For NiSi2 (fluorite), the maximum zone-centre phonon frequency without LO shift is to reach 328.9 cm⁻¹, within 3.0 cm⁻¹. The pressure needed for this is found with PBE calculations in VASP. Runs are available only at 0, 4, 8, 12 and 16 GPa.

The first setting is 0 GPa. It gives 312.5 cm⁻¹. Too low a result at the end of the range leaves only one direction open. The first run gave such a result. The next run therefore uses 8 GPa. It yields 343.9 cm⁻¹. By a linear estimate from the last two runs, the target lies at about 4.2 GPa. The next run is at 4 GPa, the closest setting. It gives 329.0 cm⁻¹. With this, the target is reached. Three runs were needed in total.